A computational search of crystals that contain gallium for a specified Debye temperature

Using CHGNet 0.3.0 in the chgnet package, we calculate the Debye temperature of 15 crystals that contain gallium in sequence until one reaches 345 K within 20 K.

Previous calculations provide the following values of mean nearest-neighbour distance for the candidates:

```
candidate,mean nearest-neighbour distance (Å)
Ga2Au (antifluorite),2.689
GaInCu2W4O16 (C2),1.921
VGaO4 (Cmmm),1.903
Ga4As3N (P-43m),2.211
Ga2BAs3 (P3m1),2.279
NbGaSe2O2 (Cmmm),2.243
GaSb (zinc blende),2.691
GaInN2 (P3m1),2.014
MnGaCo2 (Heusler),2.477
GaAs (rock salt),2.717
GaAlP2 (P-4m2),2.384
Ga2MoO6 (P4_2/mnm),1.958
Ga2SbAs (P-4m2),2.560
AlGaIn2N4 (Pm),1.983
GaP (R-3m),2.360
```

Guided by earlier results for crystals that contain gallium, in which the Debye temperature is mostly lower where the mean nearest-neighbour distance is larger, the search proceeds accordingly. For Ga2BAs3, the first candidate, the Debye temperature comes out as 215 K. Too low: the next candidate needs a smaller mean nearest-neighbour distance. GaInN2, at 2.014 Å, yields 352 K. No further candidates need to be examined, since this crystal meets the tolerance.